Our goal is a Young's modulus of 63 GPa, within 6 GPa, among 14 crystals of space group R3m. We run PBE in VASP on one candidate at a time.

We start from the mean nearest-neighbour distance of each candidate, which earlier calculations provide. The table shows the values.

\begin{tabular}{lr}
\hline
candidate & mean nearest-neighbour distance (Å) \\
\hline
MgHgTeSe & 2.7203 \\
Ga3InSbP3 & 2.4712 \\
MgCdTe2 & 2.8344 \\
Sb7As & 2.8521 \\
Al4InAs2P3 & 2.4175 \\
MgAlInO4 & 1.9603 \\
In2CS & 2.2986 \\
Mg2ZnCdO4 & 2.1737 \\
Zn3Cd2Te3Se2 & 2.6164 \\
LiYTe2 & 2.8621 \\
Al3InSb3As & 2.6209 \\
HfZnP2 & 2.4396 \\
In4SbAsP2 & 2.6332 \\
Ga2In3As3P2 & 2.5182 \\
\hline
\end{tabular}

Within crystals of space group R3m, earlier results link the two properties. Crystals with a larger mean nearest-neighbour distance mostly have a lower Young's modulus, and we pick the next candidate with this in mind.

We start with Al3InSb3As, which gives 70 GPa. Too high. We pick In4SbAsP2, whose mean nearest-neighbour distance is larger at 2.6332 Å, and obtain 62 GPa. That matches the target within the tolerance, and the search ends with this crystal.